Finding a crystal with a set Young's modulus among crystals that contain zinc

Which of 14 crystals that contain zinc had a Young's modulus of 82.58 GPa, within 9.00 GPa? We calculated one candidate after another with LDA in Quantum ESPRESSO.

The mean nearest-neighbour distance of each candidate was known from earlier calculations:

| candidate | mean nearest-neighbour distance (Å) |
|---|---|
| ZnHg2Te3 (I-4m2) | 2.705 |
| ZnO (rock salt) | 2.108 |
| Mg3ZnO4 (P4/mmm) | 2.078 |
| ZnCd2Te2Se (P3m1) | 2.635 |
| Ba3ZnCd2 (P-3m1) | 3.473 |
| Zn3Hg2Te4Se (Imm2) | 2.614 |
| Mg3ZnO4 (R-3m) | 2.081 |
| Zn4TeO7 (F-43m) | 1.906 |
| LaZn (CsCl type) | 3.153 |
| Zn2TeSe (P3m1) | 2.460 |
| ZnTe (wurtzite) | 2.597 |
| ZnSe (zinc blende) | 2.409 |
| ZnCd2HgS4 (P-4m2) | 2.430 |
| MgZn2Se3 (P3m1) | 2.427 |

We relied on a trend seen earlier for crystals that contain zinc, where those with a larger mean nearest-neighbour distance mostly had a lower Young's modulus. First, ZnCd2HgS4 was calculated and gave 56.62 GPa. To bring the value up, we picked MgZn2Se3, with a smaller mean nearest-neighbour distance of 2.427 Å, and obtained 62.74 GPa. Since the result was too low, we chose ZnSe, with a smaller mean nearest-neighbour distance of 2.409 Å. It gave 81.25 GPa. This was the crystal being looked for, and the search ended there.